At which pressure does the lattice parameter c of HgSnTeSe (Ima2) reach 8.077 Å, within 0.040 Å? This is answered with PBE calculations in GPAW 26.7.0. The accessible settings are limited to 0, 1.5, 3 and 6 GPa, and no intermediate values can be run.

The search starts at 0 GPa, which gives 8.580 Å. So far the result is too high, and pressure usually shortens the lattice parameters. This points to 1.5 GPa as the next setting, which yields 8.254 Å.

The last two runs, joined by a straight line, put the target near 2.3 GPa. 3 GPa is the closest available setting and gives 8.054 Å. Here the result falls within the tolerance, which concludes the search.